### Finding the biaxial strain in the (010) plane that gives Zr2TiPb3O9 (Pm) a chosen density

Which biaxial strain in the (010) plane gives Zr2TiPb3O9 (Pm) a density of 7.91 g/cm³, within 0.02 g/cm³? Runs with PBEsol in Quantum ESPRESSO settle it. Runs are possible only at the following settings: -1.6, -0.8, 0, +0.8 and +1.6 %.

The search starts at 0 %, with a result of 7.96 g/cm³.
The current value is too high. It is known that stretching a crystal usually lowers its density. This points to +0.8 %, and the run there gives 7.88 g/cm³.
Neither neighbour is within the tolerance: 0 % and +0.8 % bracket 7.91 g/cm³ but both miss. Closest: +0.8 %, at 7.88 g/cm³. A straight line between the two gives roughly +0.50 %.